# Setting the volume per atom of Ni11Ge2Se4 (P4mm) by varying the biaxial strain in the (001) plane

The target is a volume per atom of 14.168 Å³ for Ni11Ge2Se4 (P4mm), with a tolerance of 0.030 Å³. The setting to be varied is the biaxial strain in the (001) plane. All runs use rev-vdW-DF2 in VASP. Only the settings -2.4, -1.2, 0, +1.2 and +2.4 % can be computed. Values between them are not available.

The first run, at -1.2 %, gives 13.679 Å³. So far the result is too low. It is known that stretching a crystal usually gives it more volume. The search therefore moves to 0 %. The value there is 13.854 Å³. A straight line through the two latest results suggests about +2.2 %. Since +2.4 % is the nearest setting, we run there. It gives 14.163 Å³. That value falls within the tolerance, and the search stops here.